At which biaxial strain in the (11-20) plane does the strain normal to the plane of Sc2GaInO6 (R3) come to -0.79 %, within 0.20 %? This is answered with MACE-MPA-0 in MACE. The available runs are limited to -2, -1, +1 and +2 %.

The search starts at -1 %. This gives 0.87 %. So far the value is too high. It is known that a crystal that is stretched in a plane usually gets thinner across it. The search therefore moves to +2 %, which gives -1.73 %.

A straight line through the last two points crosses the target at about +0.9 %. The run at +1 %, the nearest setting, gives -0.86 %. That is within the tolerance, so no further run is needed.